**The share of Se replaced by S at which WSe2 (P6_3/mmc) reaches the wanted volume per atom**

For WSe2 (P6_3/mmc), we want a volume per atom of 20.260 Å³ (within 0.100 Å³) and ask which share of Se replaced by S gives it. Calculations with r2SCAN+D3(BJ) in VASP 6.6.1 were used to find out. The runs were limited to 0, 12.5, 50, 87.5 and 100 %, so no other settings were available to us.

The run at 0 % comes out at 20.541 Å³.

The value from the first run, at the extreme setting, was too high. With only one direction left to go, we moved on to 12.5 %. This run gave 20.227 Å³. That lies within the tolerance of the target, so no more runs are needed.